Finding the uniaxial strain along z that gives ZnGeAs2 (chalcopyrite) a target volume per atom

This search asks at which uniaxial strain along z the volume per atom of ZnGeAs2 (chalcopyrite) reaches 22.68 Å³, within 0.03 Å³. PBEsol calculations in the unnamed plane-wave code answer it. For this question, the data set offers runs at 0, +1.5, +2.25 and +3 % and nowhere else.

Starting at 0 %, the calculation gives 22.36 Å³. Because the value is too low and stretching a crystal usually gives it more volume, the search chooses +1.5 % next. That run returns 22.69 Å³. That matches the target of 22.68 Å³ within the tolerance, and the search ends after two runs.